For VZn3 (Cu3Au type), which pressure gives a Young's modulus of 226.9 GPa, to within 2.0 GPa? Calculations with PBEsol, run in VASP 6.6.1, will tell us. The set of available settings is limited to 0, 2, 4 and 8 GPa.

We start at 0 GPa, which gives 189.9 GPa. At the extreme setting the value is too low. With no setting further out to try, the search has to continue on the opposite side, and 2 GPa is the next candidate. Its result is 199.6 GPa. A linear estimate from the last two runs puts the target at about 7.6 GPa. The nearest setting we can use is 8 GPa, giving 226.2 GPa. As this falls within the tolerance, we stop the search, having made three runs in total.